# Among crystals of space group R-3: a crystal with a target minimum direct gap

Here, 13 crystals of space group R-3 are candidates. One of them should have a minimum direct gap of 3.27 eV, within 0.10 eV. The candidates are calculated one by one with LAK, using VASP 6.6.1. Before these calculations, the structures had been relaxed with PBEsol. The mean atomic mass is already known for each candidate. It is listed below.

<table>
<tr><th>candidate</th><th>mean atomic mass (u)</th></tr>
<tr><td>MnSnO3</td><td>44</td></tr>
<tr><td>TiZnO3</td><td>32</td></tr>
<tr><td>Y2SnPbO6</td><td>60</td></tr>
<tr><td>Li2NbSbO6</td><td>32</td></tr>
<tr><td>Li2TaNbO6</td><td>38</td></tr>
<tr><td>CaSnB2O6</td><td>28</td></tr>
<tr><td>ZrCdO3</td><td>50</td></tr>
<tr><td>SrSnB2O6</td><td>32</td></tr>
<tr><td>SnPbBi2O6</td><td>84</td></tr>
<tr><td>CdSnO3</td><td>56</td></tr>
<tr><td>Na2MoSnO6</td><td>36</td></tr>
<tr><td>Li2TaAsO6</td><td>37</td></tr>
<tr><td>La2SnPbO6</td><td>70</td></tr>
</table>

It has been found for crystals of space group R-3 that, where the mean atomic mass is higher, the minimum direct gap is mostly smaller. This guides the search.

The first candidate is SnPbBi2O6. Its minimum direct gap comes out as 2.04 eV. The value is too low. The next candidate, La2SnPbO6, has a lower mean atomic mass (70 u). For it, 3.31 eV is obtained. This crystal meets the requirement. The search is finished after two runs.